For HfTiSiSnO8 (I-4m2), the pressure is to be found at which the change in volume per atom equals -3.34 % to within 0.20 %. The question is answered by calculations with PBEsol, using the unnamed code. No settings other than 4, 8, 12 and 16 GPa were considered in the calculations.

First, a run at 4 GPa is performed, giving -1.80 %. The extreme setting used first gave too high a value. Consequently, only the settings on one side were left to be tried, and the run with 8 GPa followed, yielding -3.43 %.

The target -3.34 % is thereby reached within the tolerance, and no further runs were made. An interpolation between the runs gives about 7.78 GPa for exactly -3.34 %.